At which biaxial strain in its plane does WTeSe (single layer) have a minimum direct gap of 0.98 eV? We accept a deviation of 0.03 eV. The calculations use PBEsol in VASP 6.6.1. Only the settings 0, +1.2, +2.4 and +4.8 % can be used for the runs.

The first run is at 0 %. It gives 1.49 eV. The first run used the setting at one end of the range, and its value is too high. Only settings on one side are left. The next run uses +2.4 %. It gives 1.21 eV. We draw a straight line through the last two results. It meets the target at about +4.4 %. We run at +4.8 %, the closest setting we have, and get 0.99 eV. The result is within the tolerance. The search is done.